### Locating a target strain normal to the plane for LuTaO4 (P2/c) by varying the biaxial strain in the (001) plane

For LuTaO4 (P2/c), the aim is a strain normal to the plane of -1.01 %, within 0.20 %, and the quantity to be varied is the biaxial strain in the (001) plane. The calculations were carried out at the PBE level in VASP. Calculations are, however, available only at -3, -1.5, +1.5 and +3 %, so the answer must be drawn from these settings alone.

At +3 %, the calculation yields -2.29 %. It is known that a crystal that is stretched in a plane usually gets thinner across it. As the result obtained so far is too low, the search moves accordingly to +1.5 %, where the value is -1.11 %. With the target met to within the tolerance, nothing further is required.